The task is to find the share of Ga replaced by In at which AlGa3O6 (R3) has a formation energy of -1.9517 eV/atom. A deviation of 0.0100 eV/atom is allowed. Each run is a calculation with PBEsol, done in the unnamed plane-wave code. The runs can be done at 0, 33.3, 66.7 and 100 %. No other settings are possible.

Start with 66.7 %. The calculation returns -2.0332 eV/atom. The value is below the target. We do not yet know the direction. A second run at 100 % gives -1.9535 eV/atom. This value is close enough to the target of -1.9517 eV/atom. The search stops here.